# A search over crystals that contain zinc for a given maximum zone-centre phonon frequency without LO shift

Which of 16 crystals that contain zinc has a maximum zone-centre phonon frequency without LO shift of 126.15 cm⁻¹, within 30.00 cm⁻¹? The maximum zone-centre phonon frequency without LO shift is calculated for one candidate at a time, with SevenNet-l3i5 in SevenNet 0.13.0. Values of the volume per atom from earlier calculations are available for all candidates and are listed below.

| candidate | volume per atom (Å³) |
|---|---|
| Mn3Zn2Au (P-3m1) | 14.7 |
| ZnPbTe2 (R-3m) | 29.4 |
| ZnSnO3 (Cm) | 13.2 |
| MgZn3Se4 (P3m1) | 24.5 |
| Zn7Te2Se2S3 (Imm2) | 23.7 |
| NaZnO4 (P2/m) | 11.3 |
| Zn2AgAuPd2 (P-6m2) | 15.9 |
| Zn2PH (P-6m2) | 16.7 |
| ZnGe2O5 (Cmcm) | 11.2 |
| ZnCu2SiS4 (Pmn2_1) | 18.3 |
| Hf4ZnPt (C2/m) | 19.8 |
| Mg3Zn2O5 (C2/m) | 9.9 |
| Mg2ZnCdSe4 (C2/m) | 21.3 |
| ScZn2AuPd4 (R-3m) | 15.9 |
| ZnSnO2 (P3m1) | 16.1 |
| MgZn2CdS4 (Amm2) | 23.5 |

Since earlier results for crystals that contain zinc show that a larger volume per atom mostly comes with a lower maximum zone-centre phonon frequency without LO shift, the candidates are chosen with this in mind.

We begin with ZnGe2O5, which gives 802.47 cm⁻¹.

This is too high, so a crystal with a larger volume per atom is chosen next: Zn7Te2Se2S3, with a volume per atom of 23.7 Å³. It gives 291.95 cm⁻¹.

A straight line through the last two results puts the target at a volume per atom of about 27.8 Å³. Of the remaining candidates, ZnPbTe2 comes nearest (29.4 Å³), and it gives 110.91 cm⁻¹.

This agrees with the target of 126.15 cm⁻¹ within the tolerance, which identifies the crystal sought after three runs.